Pressure and the Fermi velocity of GeSn2C (Pmm2)

Calculations with PBEsol in GPAW 26.7.0 show at which pressure the Fermi velocity of GeSn2C (Pmm2) comes to 7.918 ×10⁵ m/s, within 0.030 ×10⁵ m/s. The available settings are 0, 1.5, 3 and 4.5 GPa. No others can be used.

The search begins at 1.5 GPa, with a result of 7.710 ×10⁵ m/s. The value is too low. A single run gives no direction, so we try 4.5 GPa. The result is 8.131 ×10⁵ m/s. A linear estimate from the last two runs points to about 3.0 GPa. We run the closest setting, 3 GPa, and get 7.927 ×10⁵ m/s. The result lies within the tolerance. No further runs are needed.